The question addressed is which of 13 crystals with the cubic perovskite structure has a shear modulus of 66.4 GPa, within 3.0 GPa. The shear modulus is calculated one candidate at a time with PBE in CP2K. Earlier calculations provide the formation energy of every candidate, as shown below.

| candidate | formation energy (eV/atom) |
|---|---|
| HfGeO3 | −2.24 |
| BaTiO3 | −3.09 |
| BaLiH3 | −0.54 |
| TiGeO3 | −2.01 |
| CsHgCl3 | −1.24 |
| GeSnO3 | −0.85 |
| PbZrO3 | −2.45 |
| ZrSnO3 | −2.32 |
| TlPbI3 | −0.68 |
| RbPbI3 | −1.11 |
| LiSrH3 | −0.53 |
| CaNbO3 | −2.72 |
| ZrGeO3 | −2.05 |

The selection is guided by a trend seen in earlier results for crystals with the cubic perovskite structure: where the formation energy is higher, the shear modulus is mostly lower.

A first calculation was made for BaLiH3, giving 40.4 GPa.

Since the result was too low, CsHgCl3 was chosen next for its lower formation energy of −1.24 eV/atom. A value of 11.1 GPa was obtained.

With CsHgCl3, the result moved in the wrong direction, contrary to the rule of thumb. The formation energy alone is evidently not decisive, and the search was carried on. Since the result was too low, CaNbO3 was chosen next for its lower formation energy of −2.72 eV/atom. A value of 67.5 GPa was obtained.

Since this crystal meets the target, it is taken as the result of the search, which required three runs.